The question here is what uniaxial strain along z brings the volume per atom of BAs (zinc blende) to 13.13 Å³, to within 0.03 Å³. Calculations with PBEsol in the unnamed plane-wave code answer it. For this check, the available settings are -3, -2.5, -2, -1.5, -1, -0.5, 0, +1, +1.5, +2 and +2.5 %, so the answer has to come from one of those.

At -1 % the result is 13.41 Å³. Stretching a crystal usually gives it more volume. Given that the value is too high, -1.5 % is the sensible next setting, and it gives 13.35 Å³. The last two runs, joined by a straight line, hit the target at roughly -3.33 %. -3 % is the nearest setting I can use, and it gives 13.14 Å³. That is within the tolerance, so the search stops here.